Calculations with PET-MAD-S 1.6 in UPET 0.3.1 were used to determine the biaxial strain in the (0001) plane at which Sn3N4 (P6_3/m) attains a volume per atom of 17.27 Å³, within 0.04 Å³. Within this study, runs can be made at 0, +1, +2 and +3 % and at no other setting.

The first run, at 0 %, gives 16.75 Å³. At this stage the result was too low. It is known that stretching a crystal usually gives it more volume, so +2 % was chosen next, giving 17.25 Å³. The target is thus reached at +2 %, with 17.25 Å³, after two runs.